Question: which of 14 crystals that contain tin reaches a minimum direct gap of 2.6 eV, within 0.1 eV? Candidates are taken one by one and calculated with PBEsol in SIESTA 5.4.2. The mean nearest-neighbour distance of each candidate is known from earlier calculations:

```json
[
  {"candidate": "GeSnO4", "structure": "P6_3mc", "mean nearest-neighbour distance (Å)": 1.7723},
  {"candidate": "SnPb3Te4", "structure": "P4/mmm", "mean nearest-neighbour distance (Å)": 3.2067},
  {"candidate": "Zn2Hg2SnS5", "structure": "Imm2", "mean nearest-neighbour distance (Å)": 2.4361},
  {"candidate": "AgSnBO4", "structure": "I-4", "mean nearest-neighbour distance (Å)": 1.6755},
  {"candidate": "Si2Sn", "structure": "I-4m2", "mean nearest-neighbour distance (Å)": 2.5007},
  {"candidate": "MgSi2SnO7", "structure": "C2", "mean nearest-neighbour distance (Å)": 1.7179},
  {"candidate": "Sn2Pb2Te3Se", "structure": "C2/m", "mean nearest-neighbour distance (Å)": 3.0984},
  {"candidate": "Zr2SnPb3O9", "structure": "Cm", "mean nearest-neighbour distance (Å)": 2.1260},
  {"candidate": "Zn3Sn2O5", "structure": "R3m", "mean nearest-neighbour distance (Å)": 2.0612},
  {"candidate": "CsKSn2Br6", "structure": "P4/mmm", "mean nearest-neighbour distance (Å)": 3.1214},
  {"candidate": "NaGaSnS4", "structure": "I-4", "mean nearest-neighbour distance (Å)": 2.3944},
  {"candidate": "CdSnS2", "structure": "R3m", "mean nearest-neighbour distance (Å)": 2.5786},
  {"candidate": "HfSnO4", "structure": "P4/nbm", "mean nearest-neighbour distance (Å)": 2.0567},
  {"candidate": "ZrHf2SnO8", "structure": "C2/m", "mean nearest-neighbour distance (Å)": 2.1838}
]
```

In previous results for crystals that contain tin, the minimum direct gap is mostly smaller when the mean nearest-neighbour distance is larger. That trend guides which candidate to try.

Candidate 1 is CdSnS2. The calculation gives 1.3 eV. The result is too low. We move to a crystal with a smaller mean nearest-neighbour distance, HfSnO4 (2.0567 Å), which gives 2.6 eV. The result is within the tolerance. This is the crystal we were searching for.